The search looks for the pressure that brings the volume per atom of Al2In4As3N3 (P3m1) to 18.47 Å³ within 0.06 Å³, using r2SCAN calculations in VASP. Calculations can be run at 0, 1.5, 3 and 6 GPa and at no other settings.

The first run, at 0 GPa, gives 19.66 Å³. It is known that pressure lowers the volume per atom. As the value so far is too high, 3 GPa is chosen next and yields 19.03 Å³. A straight line through the last two runs reaches the target at about 5.7 GPa. The nearest available setting, 6 GPa, gives 18.50 Å³. With this result inside the tolerance, the search for 18.47 Å³ is complete.